Among 10 crystals that contain silicon, one with a formation energy of -0.495 eV/atom to within 0.030 eV/atom is sought. Each candidate in turn is calculated with r2SCAN in GPAW. Earlier calculations give the volume per atom of each candidate, as listed below.

| candidate | volume per atom (Å³) |
|---|---|
| Si11Sn (C2) | 21.2 |
| VWSi2Ge2 (P4/mmm) | 13.9 |
| Zr2TiTa5Si4 (Cmm2) | 16.7 |
| Ti3NbSi2Ge2 (Pmmm) | 15.6 |
| WMoSi4 (Cmmm) | 13.5 |
| W3MoSi7Ge (Pmm2) | 13.7 |
| SiGe2 (C2/c) | 21.9 |
| LuScSi2O7 (C2) | 12.1 |
| Ta2NbSi6 (C222) | 14.5 |
| Ni3PtSi3Ge (Pm) | 13.1 |

Previous results for crystals that contain silicon show volume per atom and formation energy rising mostly together, those with a larger volume per atom having a higher formation energy. This guides the selection.

1. For SiGe2, the first candidate, the calculated formation energy is 0.011 eV/atom.
2. This is too high, so a crystal with a smaller volume per atom comes next: Si11Sn, with a volume per atom of 21.2 Å³. It gives 0.043 eV/atom.
3. Against the rule of thumb, Si11Sn moved the value away from the target. The volume per atom alone does not decide the result, and the search continues. To bring the value down, a crystal with a smaller volume per atom is needed. Ti3NbSi2Ge2, with 15.6 Å³, gives -0.442 eV/atom.
4. By a linear estimate, a volume per atom of about 15.0 Å³ should meet the target. Among the remaining crystals, Ta2NbSi6 lies nearest with 14.5 Å³. Its result is -0.481 eV/atom.

This crystal meets the target, and the search ends after four runs.